We search 15 films with (11-20) faces that contain phosphorus for an electron affinity of 4.37 eV, within 0.09 eV. Each candidate is calculated in turn with PBE in GPAW 26.7.0. The table below gives the mean nearest-neighbour distance of every candidate. These values come from earlier calculations.

<table>
<tr><th>candidate</th><th>crystal structure</th><th>film</th><th>mean nearest-neighbour distance (Å)</th></tr>
<tr><td>Li3P(11-20)</td><td>P6_3/mmc</td><td>10.6 Å</td><td>2.436</td></tr>
<tr><td>In3As2P(11-20)</td><td>P3m1</td><td>8.6 Å</td><td>2.604</td></tr>
<tr><td>Li4CdP2(11-20)</td><td>R-3m</td><td>6.6 Å</td><td>2.436</td></tr>
<tr><td>Pb2PF(11-20)</td><td>R-3m</td><td>8.3 Å</td><td>2.512</td></tr>
<tr><td>BeGeAsP(11-20)</td><td>R3m</td><td>3.8 Å</td><td>2.201</td></tr>
<tr><td>Al2AsP(11-20)</td><td>R3m</td><td>7.9 Å</td><td>2.380</td></tr>
<tr><td>ZnSnAsP(11-20)</td><td>R3m</td><td>4.1 Å</td><td>2.439</td></tr>
<tr><td>AlGa2AsP2(11-20)</td><td>P3m1</td><td>9.8 Å</td><td>2.392</td></tr>
<tr><td>K4ZnP2(11-20)</td><td>R-3m</td><td>5.7 Å</td><td>2.772</td></tr>
<tr><td>BaAl2P2(11-20)</td><td>P6_3/mmc</td><td>4.0 Å</td><td>2.478</td></tr>
<tr><td>AlIn2P3(11-20)</td><td>P3m1</td><td>4.1 Å</td><td>2.413</td></tr>
<tr><td>CuSi2P3(11-20)</td><td>P3m1</td><td>3.7 Å</td><td>2.192</td></tr>
<tr><td>Al3InP4(11-20)</td><td>P3m1</td><td>4.0 Å</td><td>2.339</td></tr>
<tr><td>SrCuP(11-20)</td><td>P6_3/mmc</td><td>4.1 Å</td><td>2.476</td></tr>
<tr><td>Al3SbAsP(11-20)</td><td>P3m1</td><td>4.1 Å</td><td>2.405</td></tr>
</table>

Among films with (11-20) faces that contain phosphorus, earlier results link a larger mean nearest-neighbour distance to a smaller electron affinity in most cases. This guides the search. Pb2PF(11-20) is calculated first. It gives 3.60 eV. This lies below the target. We therefore try AlGa2AsP2(11-20), whose mean nearest-neighbour distance is smaller, at 2.392 Å. Its result is 4.36 eV. AlGa2AsP2(11-20) meets the target with 4.36 eV. This took two runs.